Finding a target change in volume per atom among point defects in crystals that contain sulfur

In this exercise I search 14 point defects in crystals that contain sulfur for a change in volume per atom of 1.48 %, within 0.30 %, calculating one candidate at a time with PBE+D3(BJ) in VASP.

From earlier calculations I already know the distance to the site's neighbours of every candidate:

| candidate | crystal structure | defect | mean distance to neighbours (Å) |
|---|---|---|---|
| WMoTeS3 | P3m1 | Ga-doped, cell of 36 atoms | 2.73 |
| NbMo3Se4S4 | P3m1 | Br-doped, cell of 36 atoms | 2.60 |
| W3MoS8 | Pmm2 | Sb-doped, cell of 24 atoms | 2.77 |
| Pt2Se3S | P3m1 | 8.33% I | 2.69 |
| Pt4Te4Se3S | P3m1 | 25% As | 2.54 |
| Pt2TeSe2S | P3m1 | Br-doped, cell of 24 atoms | 2.70 |
| NbMoS4 | P-6m2 | 25% Bi | 3.00 |
| ZrHf2Se3S3 | P3m1 | V-doped, cell of 36 atoms | 2.49 |
| NbTeS | P-6m2 | Bi-doped, cell of 24 atoms | 2.92 |
| TaMoS4 | P-6m2 | 25% Cl | 2.55 |
| NbS2 | CdI2 type | N-doped, +1% biaxial strain in the (0001) plane, cell of 27 atoms | 2.02 |
| ZrHfSe3S3 | Pm | P-doped, cell of 32 atoms | 2.74 |
| Hf2TiSe3S3 | P3m1 | 8.33% As | 2.53 |
| W4Se5S3 | P3m1 | Br-doped, cell of 36 atoms | 2.63 |

I choose the candidates using a trend from earlier results: among point defects in crystals that contain sulfur, the change in volume per atom is mostly larger where the distance to the site's neighbours is larger.

I begin the search with Hf2TiSe3S3 with 8.33% As and obtain −0.05 %.

The result is below the target. I therefore choose Pt2Se3S with 8.33% I, with a larger distance to the site's neighbours of 2.69 Å, and get 2.49 %.

The last two results, joined by a straight line, point to a distance to the site's neighbours of about 2.63 Å. I pick Br-doped W4Se5S3, the nearest remaining candidate with 2.63 Å, which gives 0.66 %.

After three runs, I have not found the crystal I am looking for. The results so far and the rule that guided the search put its distance to the site's neighbours between 2.63 Å and 2.69 Å, but none of the candidates I have not yet tried falls in that range. The closest result was for Br-doped W4Se5S3, at 0.66 %.